Mean nearest-neighbour distance of BaZr2PbO6 (Pmm2) as a function of biaxial strain in the (001) plane, and where it meets the target

We want to know at which biaxial strain in the (001) plane the mean nearest-neighbour distance of BaZr2PbO6 (Pmm2) comes to 2.1862 Å, give or take 0.0030 Å. The calculations were done with LDA in VASP 6.6.1. Keep in mind that we can run it at -3, -1.5, 0, +1.5 and +3 %, and at no other setting.

At 0 %, the first calculation gave 2.1698 Å.

Up to now the value is too low. It is known that stretching a crystal usually moves its atoms apart. Following that, the search moves on to +3 %, where the result is 2.2000 Å.

Drawing a straight line through the last two results puts the target at roughly +1.6 %. The closest setting I could use was +1.5 %, and it gave 2.1861 Å.

That meets the target within the tolerance, so there was no need to go further. In all, the search used three runs.